### Screening crystals of space group R3m by density

Search over 15 crystals of space group R3m for a density of 4.9 g/cm³, within 0.2 g/cm³. One PET-MAD-S 1.6+D3(BJ) calculation per candidate, run in UPET 0.3.1. The mean atomic mass is already known for every candidate:

```
candidate	mean atomic mass (u)
Bi2Te2Se	150.43
MgGaInO4	38.98
Sb2Te2Se	115.54
ZnSnSe2	85.51
ZnTe	96.49
Al2TeSe	65.13
BiSb3Te3Se3	119.40
SnPbSbP	119.66
InSbTeSe2	104.42
Al8As5P3	42.71
InSbTe2S	104.77
In6BAs7	87.44
Hg5Se2S3	125.71
MgZn6Se7	69.24
Ti2Pt2SiGe	97.77
```

Among crystals of space group R3m, a higher mean atomic mass has mostly gone with a higher density in earlier results. The search uses this to pick candidates.

Starting with SnPbSbP: 5.5 g/cm³. Too high, so a crystal with a lower mean atomic mass is next: InSbTe2S (mean atomic mass 104.77 u). It gives 6.0 g/cm³. The rule of thumb fails for InSbTe2S: its result moved away from the target. So mean atomic mass is not the only factor. The search goes on. To bring the value down, ZnSnSe2 is chosen for its lower mean atomic mass (85.51 u). Result: 5.2 g/cm³. Drawing a straight line through the last two results gives about 78.29 u for the mean atomic mass. Of those left, MgZn6Se7 (69.24 u) is nearest: 5.0 g/cm³. This crystal meets the target within the tolerance. The search stops here.